**Candidates for a target net spin moment per atom among films that contain oxygen**

Which of 9 films that contain oxygen has a net spin moment per atom of 0.13 μB within 0.02 μB? Candidates are calculated one at a time with PBE in CP2K. Candidate densities of states near the Fermi level from earlier calculations are tabulated below.

```
candidate         crystal structure                     film  DOS within 0.2 eV of the Fermi level (states/eV per atom)
MnZn2CdO4(110)                    –   9 Å, Mn at the surface                                                      0.066
TiNbO4(100)                   I-4m2                    3.9 Å                                                      0.437
Sr2VO4(001)                  I4/mmm                   12.8 Å                                                      0.371
MgNiO2(001)                       –   8 Å, Mg at the surface                                                      0.057
VWO4(010)                      Cmmm                    6.9 Å                                                      0.490
PtRuO4(100)                    Cmmm                    6.4 Å                                                      0.601
SrCdFeO4(001)                     –  12 Å, Cd at the surface                                                      0.207
Mn2CdO3(001)                      –   7 Å, Mn at the surface                                                      0.068
Ru3W3Se2O10(100)                  –  10 Å, Se at the surface                                                      0.734
```

For films that contain oxygen, earlier results show that those with a higher density of states near the Fermi level mostly have a smaller net spin moment per atom. The next candidate is chosen on this basis.

First run: MnZn2CdO4(110), giving 0.61 μB. To bring the value down, a crystal with a higher density of states near the Fermi level is taken: SrCdFeO4(001), at 0.207 states/eV per atom. Its result is 0.48 μB. By a linear estimate from the last two results, the target lies at a density of states near the Fermi level near 0.587 states/eV per atom. PtRuO4(100), at 0.601 states/eV per atom, is the closest remaining candidate and gives 0.15 μB. This is the crystal sought, and the search ends.